## Finding a crystal with a set formation energy among crystals that contain cadmium

We are looking among 11 crystals that contain cadmium for one with a formation energy of -0.686 eV/atom, to within 0.020 eV/atom. Each candidate is calculated separately with PBE in VASP.

The following table collects the mean nearest-neighbour distance of the candidates from earlier calculations.

```
candidate         mean nearest-neighbour distance (Å)
Mg3CdCo2Te6 (Pm)                                2.695
ZnCdHgS3 (P3m1)                                 2.465
Be2CdHgS4 (P3m1)                                2.219
Zn3CdSe2S2 (Pm)                                 2.433
Mg2CdSb2 (P-3m1)                                2.929
ZnBeCdTe3 (P3m1)                                2.597
Zn3CdSe4 (Amm2)                                 2.509
CdHg3Te3Se (Cm)                                 2.802
CdPtPb (P-42m)                                  2.860
TaCdSe2 (P-6m2)                                 2.711
ZrHfCd2O6 (I4/m)                                2.143
```

To pick candidates we lean on earlier results for crystals that contain cadmium: those with a larger mean nearest-neighbour distance mostly have a higher formation energy. Our first calculation is for ZrHfCd2O6: -2.397 eV/atom. Too low. The next candidate is CdHg3Te3Se, with a larger mean nearest-neighbour distance of 2.802 Å, and it gives -0.244 eV/atom. Drawing a straight line through the last two points, we expect the target near a mean nearest-neighbour distance of 2.667 Å. So we take Mg3CdCo2Te6 (2.695 Å) and get -0.369 eV/atom. From the two latest results, a straight line gives a mean nearest-neighbour distance of roughly 2.424 Å. Among those left, Zn3CdSe2S2 is nearest with 2.433 Å, and its result is -0.680 eV/atom. This is within the tolerance, so the search ends with this crystal after four runs.